Which of 12 crystals that contain antimony has a minimum direct gap of 0.61 eV, within 0.09 eV? The minimum direct gap is calculated for one candidate at a time with PBE in GPAW.

The mean nearest-neighbour distance of every candidate is known from earlier calculations and listed below.

| candidate | mean nearest-neighbour distance (Å) |
|---|---|
| Al3In2Sb5 (R3m) | 2.7204 |
| Ge2Sb2Te3Se2 (Cm) | 2.7237 |
| K4ZnSbAs (R3m) | 3.0222 |
| GaBSbP (P3m1) | 2.1704 |
| BaCdSbF (P4/nmm) | 2.8349 |
| TaRuSb (half-Heusler) | 2.6766 |
| Al4Sb3As (P-4m2) | 2.6260 |
| SbF3 (Fm-3m) | 2.4631 |
| Zr2Co2SbP (R3m) | 2.4636 |
| TaPbSbO6 (F-43m) | 2.0791 |
| Al4SbAsP2 (P-42m) | 2.4585 |
| Ge2Sb2S5 (Cm) | 2.4912 |

Earlier results for crystals that contain antimony show that those with a larger mean nearest-neighbour distance mostly have a smaller minimum direct gap. This guides the choice.

The first calculation, for Ge2Sb2S5, gives a minimum direct gap of 0.47 eV. This is too low, so the next candidate has a smaller mean nearest-neighbour distance: Al4SbAsP2, at 2.4585 Å. It gives 0.62 eV. Al4SbAsP2 gives 0.62 eV and thus meets the target of 0.61 eV.